### Which of the crystals that contain niobium has the formation energy we want?

Using SevenNet-0 in SevenNet, I calculate the formation energy of 12 crystals that contain niobium one by one until one comes to -0.46 eV/atom, within 0.10 eV/atom.

Earlier calculations give the mean nearest-neighbour distance for each candidate, as listed here.

```
candidate,structure,mean nearest-neighbour distance (Å)
Nb6C5S,P-31m,2.258
TaNbO4,Pmmm,2.024
NbGe2,I4/mmm,2.811
Zr3NbGe2C2,Cmm2,2.227
TaNb3W4Mo4,Cm,2.707
KScNb2O6,I-42m,2.131
TaNbW4,F-43m,2.798
TaNbN2,P-6,2.092
Ta2NbVC2,P3m1,2.138
NbSi6C7,R3m,1.904
TaNbW2Mo2,Amm2,2.704
Na2TaNbO6,R3,2.030
```

Among crystals that contain niobium, earlier results show that a larger mean nearest-neighbour distance mostly comes with a higher formation energy. So I use the mean nearest-neighbour distance to decide which candidate to try. The first candidate is TaNbW2Mo2, and its formation energy comes out as -0.18 eV/atom. I need a lower value, so I go to a crystal with a smaller mean nearest-neighbour distance. For Nb6C5S, with 2.258 Å, I get -0.47 eV/atom. This is the crystal I was looking for, so the search ends after two runs.